**Finding the biaxial strain in the (100) plane that gives Ga2In2Sb3As (Pm) a chosen density**

Suppose we need the density of Ga2In2Sb3As (Pm) to be 5.79 g/cm³, within 0.01 g/cm³. We find the biaxial strain in the (100) plane that achieves this by calculating with PET-OMat-S+D3(BJ) in UPET 0.3.1 at one setting after another. Only a fixed set of settings is available for the runs, namely -3, -2, -1 and 0 %.

The first run, at 0 %, gives 5.55 g/cm³. The result so far is too low. Since stretching a crystal usually lowers its density, the next setting should lie on the side that corrects this, so we ran −2 %, which gave 5.71 g/cm³. Drawing a straight line through the last two results, we expect the target near −3.0 %. We take the closest setting we can, −3 %, and get 5.79 g/cm³. This meets the target within the tolerance, and the search stops here. All together, three runs were made.